A target defect formation energy among chromium vacancies

We look for a crystal among 9 chromium vacancies whose defect formation energy is 1.553 eV, to within 0.100 eV. Candidates are calculated one by one with PBE in Quantum ESPRESSO 7.5. For each candidate, the maximum shift of a host atom from earlier calculations is as follows.

```
candidate,crystal structure,defect,max. shift of a host atom (Å)
CrN,I4/mmm,"Cr vacancy, cell of 31 atoms",0.107
Cr2CuS4,spinel,"Cr vacancy, cell of 27 atoms",0.166
TiCrS4,Cmmm,"Cr vacancy, cell of 23 atoms",0.184
CrSi2,P6_422,"Cr vacancy, cell of 26 atoms",0.081
La2CrAlO6,R-3,"Cr vacancy, cell of 39 atoms",0.348
NbCr2,cubic Laves,"Cr vacancy, cell of 23 atoms",0.073
NaCrSe2,R-3m,"Cr vacancy, cell of 27 atoms",0.185
K3NaCr2O8,P-3m1,"Cr vacancy, cell of 27 atoms",0.567
TiCrN2,P4/mmm,"Cr vacancy, cell of 31 atoms",0.089
```

In earlier results for chromium vacancies, the defect formation energy was mostly higher when the maximum shift of a host atom was larger. The next candidate is chosen with this in mind.

We start with the Cr vacancy in TiCrN2. Its defect formation energy is 0.576 eV.

Since the value falls short of the target, the Cr vacancy in CrN was taken next because of its larger maximum shift of a host atom of 0.107 Å. The result is 1.617 eV.

The result for the Cr vacancy in CrN is 1.617 eV, which meets the target of 1.553 eV after two runs.